We want the share of Cd replaced by Zn at which CdO (rock salt) has a lattice parameter a of 4.65 Å, give or take 0.02 Å. The runs below use PBE in SIESTA. The settings available are 0, 25, 50, 75 and 100 %. No other values can be run.

The run at 0 % is the starting point, and it yields 4.75 Å. Too high on the first try, and that try was already at one end of the range. So the remaining candidates all lie on one side, and the next run uses 25 %, giving 4.66 Å. That meets the target within the tolerance, and the search ends here.